Which biaxial strain in the (001) plane gives the wanted volume per atom for TiAlPt2 (P4/mmm)

Target: a volume per atom of 14.196 Å³ for TiAlPt2 (P4/mmm), within 0.020 Å³. I vary the biaxial strain in the (001) plane and calculate with HSE06, using the unnamed plane-wave code. I have no settings other than -3, -2, -1 and 0 % to work with.

At 0 % the result is 14.626 Å³. So far the result is too high. I know that stretching a crystal usually gives it more volume. That points to -1 %, and there I got 14.454 Å³.

Closer, not there yet. I continue to -3 % and get 14.201 Å³. This result is within the tolerance, so no further runs are needed.